In this example we search for a value of the biaxial strain in the (001) plane. At that value, the mean nearest-neighbour distance of Nb2AsP (Cc) should be 2.546 Å, give or take 0.002 Å. We use MACE-MPA-0 in MACE for every run. Only the following settings can be chosen for a run: -1.6, -0.8, 0, +0.8 and +1.6 %.

Our starting point is 0 %. There the calculation gives 2.549 Å.

The current value is too high. Here the physics helps, since stretching a crystal usually moves its atoms apart. The next setting is therefore -1.6 %. It gives 2.532 Å.

One result is above the target and one is below. They come from -1.6 % and 0 %. So we run at -0.8 %, between them, and obtain 2.541 Å.

The search ends without a match. The target is 2.546 Å. It lies between the results for -0.8 % and 0 %, which are neighbouring settings. Neither result is within the tolerance. 0 % comes closest, with 2.549 Å. By linear interpolation, the target would be reached at about -0.30 %.

Every run we made so far appears in the table below. The runs are listed from first to last.

| strain (%) | mean nearest-neighbour distance (Å) |
|---|---|
| 0 | 2.549 |
| -1.6 | 2.532 |
| -0.8 | 2.541 |